Among 12 crystals that contain mercury, one was sought whose longitudinal speed of sound came to 3.043 km/s, to within 0.040 km/s. The candidates were calculated one by one with MACE-MPA-0, using MACE.

For each candidate, the mean nearest-neighbour distance was available from previous calculations, as the table shows.

```
candidate,structure,mean nearest-neighbour distance (Å)
Mg2CdHg3O6,C2/m,2.06
Mg3Hg2Se5,I-4m2,2.63
ZnHgSeS,Pmm2,2.47
CaCdHg6S8,P-42m,2.60
Mg2In2HgBi,Pm,3.10
MgHgTe2,P3m1,2.84
Mg2ZnHg3O6,C2/m,2.04
MgZnHg2Te4,Pmm2,2.80
Cd2Hg2TeS3,P3m1,2.63
HfHgCO,P3m1,2.06
NiCu2Hg,P4/mmm,2.68
Mg4ZnHg3Te6Se2,Cm,2.71
```

For crystals that contain mercury, earlier work had found that the longitudinal speed of sound tended to be lower when the mean nearest-neighbour distance was larger. This served as a guide in choosing candidates. The search began with CaCdHg6S8, which gave 3.223 km/s. Too high a value led to Mg4ZnHg3Te6Se2, whose mean nearest-neighbour distance of 2.71 Å was larger. The calculation gave 3.235 km/s. Contrary to the rule of thumb, Mg4ZnHg3Te6Se2 gave a value further from the target. The mean nearest-neighbour distance was thus not the only factor, and the search continued. As the value was above the target, MgHgTe2 was calculated next, having a larger mean nearest-neighbour distance, 2.84 Å. It gave 3.046 km/s. The crystal examined last was accordingly the one being looked for.